We want the biaxial strain in the (100) plane at which BaCuPbO4 (I4mm) has a density of 8.126 g/cm³, to within 0.020 g/cm³, and we find it with PBEsol calculations in Quantum ESPRESSO 7.5. The choice is limited to the settings that can actually be calculated, namely 0, +0.75, +1.5 and +2.25 %.

A first calculation at 0 % yields 8.178 g/cm³.
The value so far is too high. Since stretching a crystal usually lowers its density, the next setting to try is +1.5 %, which gives 8.022 g/cm³.
The last two runs, joined by a straight line, reach the target at roughly +0.50 %. So the next run is at +0.75 %, the nearest setting available, giving 8.095 g/cm³.
No setting hits the target. The target of 8.126 g/cm³ lies between the results for 0 % and +0.75 %, two neighbouring settings, yet neither comes within the tolerance. The closest is +0.75 %, at 8.095 g/cm³. A straight line between the two results would reach the target at about +0.47 %.